Here we search for the biaxial strain in the (0001) plane that brings the minimum direct gap of GaIn2N3 (P-3m1) to 1.57 eV within 0.02 eV, using HSE06@PBE in GPAW. Keep in mind that the structures were not relaxed with the same method: the relaxation was done with PBEsol. Keep in mind that runs are possible only at -2, -1, 0, +1 and +2 %.

We begin with −1 %, which gives 1.67 eV. The value is above the target, but one run does not show the direction. So we try 0 %, which gives 1.57 eV. This matches the target of 1.57 eV within the tolerance, so the search stops after two runs.